This section determines the biaxial strain in the (0001) plane at which WMoS2O2 (P-6m2) has a mean nearest-neighbour distance of 2.239 Å, to within 0.001 Å, using PBE+D3(BJ) calculations in GPAW 26.7.0. I could run the calculations only at the following settings: -1, 0, +1 and +2 %.

My first calculation was made at 0 % and gave 2.232 Å. The last result was too low, and because stretching a crystal usually moves its atoms apart, the following run used +1 %. It returned 2.239 Å. Since this value lies within the tolerance, no further runs were needed, and the search took two runs in total.